Matching a target minimum optical phonon frequency within a set of crystals that contain carbon

Which of 10 crystals that contain carbon has a minimum optical phonon frequency of 67.38 cm⁻¹, to within 3.00 cm⁻¹? To answer this, the minimum optical phonon frequency is calculated candidate by candidate with PET-OMat-S, using UPET.

Values of the bulk modulus from earlier calculations are available for all candidates and are listed below.

| candidate | structure | bulk modulus (GPa) |
|---|---|---|
| WMo2C3 | Cm | 354.82 |
| Nb5CN4 | I4/m | 283.92 |
| W3SiC4 | P-43m | 235.05 |
| Zr5Si2C3 | R-3m | 153.92 |
| Ta2NbCN2 | Pm | 284.01 |
| NbVCN | P3m1 | 290.34 |
| Hf2VCN2 | Imm2 | 245.02 |
| TaW2C3 | P-6m2 | 342.75 |
| Ti7CN6 | R-3m | 269.76 |
| ScRu3C | Pm-3m | 230.85 |

For crystals that contain carbon, earlier results indicate that a higher bulk modulus mostly comes with a higher minimum optical phonon frequency, so the next candidate is picked accordingly.

The calculation for ScRu3C, the first candidate, yields 126.21 cm⁻¹.

This is too high, so the next candidate should have a lower bulk modulus. We choose Zr5Si2C3, whose bulk modulus is 153.92 GPa, and obtain 68.00 cm⁻¹.

With this value inside the tolerance, the crystal sought has been found, and the search ends after two runs.